To find which of 13 crystals that contain palladium reaches a net spin moment per atom of 0.85 μB within 0.05 μB, calculations with LDA in SIESTA are made candidate by candidate. The structures used here had been relaxed beforehand with PBE. Earlier calculations provide the density of states near the Fermi level for every candidate, as collected in the following table.

```
candidate    structure  DOS within 0.2 eV of the Fermi level (states/eV per atom)
Co2PdPtGe2       P-6m2                                                      1.038
Ni2PdPt           P4mm                                                      1.585
Fe2CoPd         P4/mmm                                                      0.769
Co2Pd             C2/m                                                      1.109
FePd3             C2/m                                                      0.987
Co5Pd            P-6m2                                                      0.948
FeCo3Ni3Pd        P4mm                                                      1.216
FeCoPd2           Pmm2                                                      0.951
Fe2PdPt           P4mm                                                      0.776
Mn2Fe3Ni4Pd       P4mm                                                      0.897
CoNiPdPt          Pmmm                                                      1.554
Co2PdPt           Pmmm                                                      1.312
Fe2PdRu         P4/mmm                                                      1.119
```

Earlier results for crystals that contain palladium show that those with a higher density of states near the Fermi level mostly have a smaller net spin moment per atom, which guides the choice among these candidates. For Co5Pd, the first candidate, the result is 1.41 μB. Next, because the value is too high, comes Co2PdPt, whose density of states near the Fermi level of 1.312 states/eV per atom is higher. Its result is 1.10 μB. That is too high, so a crystal with a higher density of states near the Fermi level comes next: CoNiPdPt, whose density of states near the Fermi level is 1.554 states/eV per atom. It gives 0.84 μB. So CoNiPdPt, with 0.84 μB, is the crystal sought, found after three runs.